The aim of this search is to find the biaxial strain in the (001) plane at which the strain normal to the plane of ScAl2GaN4 (Pm) reaches −0.59 %, within 0.10 %. The question is answered with PET-MAD-S 1.6 calculations in UPET. It should be kept in mind that the runs are restricted to the settings -1.6, -0.8, +0.8 and +1.6 %.

The initial run is made at +1.6 % and gives −1.23 %. A crystal that is stretched in a plane usually gets thinner across it, as is known from physics. With the current value too low, this fixes the side on which the next setting lies, and +0.8 % was therefore run. Its result was −0.62 %. This result lies close enough to the target, so no further runs are needed.